A target elastic constant C33 among crystals that contain yttrium

The question is which of 11 crystals that contain yttrium has an elastic constant C33 of 282 GPa, to within 7 GPa. Candidates are calculated one after the other with HSE06 in the unnamed plane-wave code.

The starting point is the mean nearest-neighbour distance of each candidate, taken from earlier calculations. The table lists them.

| candidate | structure | mean nearest-neighbour distance (Å) |
|---|---|---|
| Y3Mg2Al | P-3m1 | 3.2062 |
| YTaN2 | P6_3/mmc | 2.2611 |
| YInCO | P6_3mc | 2.2175 |
| YCuO2 | R-3m | 1.9345 |
| Y2C | R-3m | 2.4861 |
| SrYFe2O5 | P4/mmm | 2.1045 |
| YGaCO | P6_3mc | 2.0548 |
| Y3Mg2Zn | P-3m1 | 3.2056 |
| Y3Zn2Au | P4/mmm | 3.0887 |
| YAlCO | P6_3mc | 1.9955 |
| YScCO | P6_3mc | 2.1603 |

Earlier results for crystals that contain yttrium show that the mean nearest-neighbour distance and the elastic constant C33 mostly move in opposite directions. This trend guides the choice of candidates.

First, SrYFe2O5 is examined. Its elastic constant C33 is 193 GPa. Since the result is too low, a candidate with a smaller mean nearest-neighbour distance is chosen. YCuO2 has a mean nearest-neighbour distance of 1.9345 Å and gives 285 GPa. This crystal is therefore the one sought, and the search ends.